### Search for a target transverse speed of sound among crystals of four elements

Among 11 crystals of four elements, one with a transverse speed of sound of 1.497 km/s within 0.090 km/s is sought. Each candidate is calculated separately using PBEsol in the unnamed plane-wave code. From earlier calculations, the volume per atom of each candidate is known. The values are given in the following table.

```
candidate	structure	volume per atom (Å³)
TiNbAl2Ru4	R-3m	14.021
HfSiSn2O8	Cmmm	11.084
Sn3PbSe2S2	P4/mmm	25.534
Ba2ZrGeO6	P4/mmm	13.318
TaWMo2N2	P4mm	11.940
Mg3Hg3Te4Se2	P3m1	31.537
Ti4Pt4Si3Ge	P-43m	16.773
GaInCu2O4	C2/m	12.258
HfZn2SnO6	R3	11.437
VIrRuGe	P4mm	13.559
ZrInAgTe3	P2_1/m	27.982
```

For crystals of four elements, earlier results indicate that the transverse speed of sound is mostly lower when the volume per atom is larger. This rule guided the next choice.

For the first candidate, Sn3PbSe2S2, the result is 2.203 km/s.

Because the result is too high, Mg3Hg3Te4Se2 is calculated next, as its volume per atom of 31.537 Å³ is larger. It gives 1.493 km/s.

With this result the search is complete: this crystal is the one required.